Finding the strain along [001] under uniaxial stress at which ZrO2 (P4_2/nmc) attains a chosen density

I sought the strain along [001] under uniaxial stress at which the density of ZrO2 (P4_2/nmc) reaches 6.20 g/cm³ within 0.01 g/cm³, using PBEsol calculations in Quantum ESPRESSO. Calculations can be carried out only at the following settings: -1, 0, +1 and +2 %.

I began at 0 % and obtained 6.15 g/cm³. The value obtained so far was too low. Since stretching a crystal usually lowers its density, I chose -1 % as the next setting, which gave 6.20 g/cm³. This lies within the tolerance around the target of 6.20 g/cm³, so I ended the search after two runs.